## Matching a wanted effective electron mass among crystals that contain germanium

The goal is a crystal with an effective electron mass of 0.69 mₑ, within 0.02 mₑ, from a pool of 13 crystals that contain germanium. Calculations with rev-vdW-DF2, run in CP2K 2026.2, check the candidates one by one. The table shows the band gap for every candidate, taken from earlier calculations.

```
candidate	structure	band gap (eV)
Ge3SnTe2Se2	Pm	0.43
Hf3GeO8	Cmmm	2.35
Si3GeO8	Cmmm	3.49
AlGeTe3	P-31m	0.83
GeO2	I-42d	3.47
GePbSeS	Pm	0.62
SiGe4PbN8	C2/m	0.52
BaGeCl4	P4/nmm	2.96
BaGeF4	P4/nmm	4.01
ScGeBiTe4	R3m	0.72
GeSb2Se4	R3m	0.33
ScGe2SbS5	P3m1	0.67
HfSiGe4N8	C2/m	0.86
```

Among crystals that contain germanium, a larger band gap has mostly gone with a larger effective electron mass in earlier results, and the search uses this to pick candidates.

First up is ScGeBiTe4, which gives 0.51 mₑ. That is too low, so the next candidate should have a larger band gap: Hf3GeO8, at 2.35 eV. It gives 0.55 mₑ. Since the result is too low, the search turns to GeO2, whose band gap is larger at 3.47 eV. Its result is 0.48 mₑ. Contrary to the rule of thumb, GeO2 lands further from the target, a sign that band gap alone does not decide the outcome. We go on. Since the result is too low, the search turns to BaGeF4, whose band gap is larger at 4.01 eV. Its result is 0.69 mₑ. This is the crystal the search was looking for, found after four runs.